For Mg2As2O7 (C2/m), the biaxial strain in the (010) plane that gives a minimum direct gap of 3.15 eV, within 0.01 eV, is sought with PBE calculations in the unnamed plane-wave code. The search is limited to runs at -3, -1.5, 0, +1.5 and +3 %.

At 0 %, the result is 3.22 eV. One run cannot tell which way lowers the value. A run at −3 % gives 3.33 eV. A straight line through the last two runs reaches the target at about +1.9 %. The nearest available setting, +1.5 %, gives 3.15 eV. This is within tolerance of the target, 3.15 eV, and the search ends after three runs.